At which biaxial strain in the (0001) plane does the strain normal to the plane of AlCo (R-3m) reach -0.20 %, within 0.04 %? Calculations with PET-OMat-S in UPET answer this. Calculations are available only at the following settings: -1, -0.5, +0.5 and +1 %.

Starting at -0.5 %, the run gives 0.21 %. The value so far is too high. Since a crystal that is stretched in a plane usually gets thinner across it, the next run moves to +1 %, which gives -0.41 %.

The last two runs, joined by a straight line, point to about +0.49 %. The run at +0.5 %, the nearest setting, gives -0.20 %. Here the result meets the tolerance, and the search ends.